The biaxial strain in its plane required for a given maximum zone-centre phonon frequency without LO shift of Sb2Te2Se (single layer)

Calculations with PBE in the unnamed code are used to find the biaxial strain in its plane at which the maximum zone-centre phonon frequency without LO shift of Sb2Te2Se (single layer) comes to 169.6 cm⁻¹, allowing a deviation of 0.9 cm⁻¹. It should be understood that results can be obtained solely at 0, +1.2, +2.4 and +4.8 %.

The initial run is made at 0 %. It gives 178.7 cm⁻¹.

A value that is too high at the extreme setting used first confines the search to one side. Accordingly, the next run is made at +1.2 % and gives 174.3 cm⁻¹.

A straight line through the last two runs reaches the target at about +2.5 %. The nearest available setting is +2.4 %, which gives 169.9 cm⁻¹.

The deviation from the target is within the tolerance, and the search ends here.